To find the share of Zr replaced by Nb at which the bulk modulus of ZrC (rock salt) comes to 234.5 GPa, give or take 4.0 GPa, I did a series of PBEsol runs in Quantum ESPRESSO. The only settings available for runs are 0, 25, 50, 75 and 100 %.

I began with 100 % and got 321.2 GPa. Since the starting setting was already an extreme one and the result was too high, I could only move in one direction. The next run, with 50 %, gives 276.6 GPa. Drawing a straight line through the last two results puts the target near 3 %. So next is 0 %, giving 237.0 GPa. That is close enough to 234.5 GPa, so I ended the search here.

Below is the full list of runs, in the same order as I carried them out.

```
share replaced (%)  bulk modulus (GPa)
100                              321.2
50                               276.6
0                                237.0
```